The question addressed was which of 11 crystals of four elements would have a mean nearest-neighbour distance of 2.1475 Å with a tolerance of 0.0200 Å. Calculations with PBEsol in the unnamed plane-wave code were performed on one candidate at a time.

The following table gives the mean atomic mass of each candidate, which was known before the search began.

```
candidate           mean atomic mass (u)
GeSn2Te3Se (Cm)                    110.3
TiTa2NbGe4 (I-4m2)                  99.1
LiGaSiSe4 (I-4)                     60.1
AlCoNiIr (Pmmm)                     84.2
Hf2TiTaO8 (Pmm2)                    59.5
AlGaBiAs (P3m1)                     95.2
Al2GaAs2P (Cm)                      50.8
Ti4W3MoSi8 (Pm)                     66.5
NbV2WSi4 (Pmm2)                     61.4
AlGaBiN (Pmm2)                      79.9
TaNb3V2C6 (C2/m)                    52.8
```

The choice of candidates was guided by earlier results for crystals of four elements, in which the mean nearest-neighbour distance was mostly larger where the mean atomic mass was higher.

For LiGaSiSe4, the first candidate, the calculated mean nearest-neighbour distance was 2.3412 Å. Being too high, the result led to the choice of TaNb3V2C6, a crystal with a lower mean atomic mass of 52.8 u, which yielded 2.1359 Å. This result identified the crystal that had been sought, after two runs.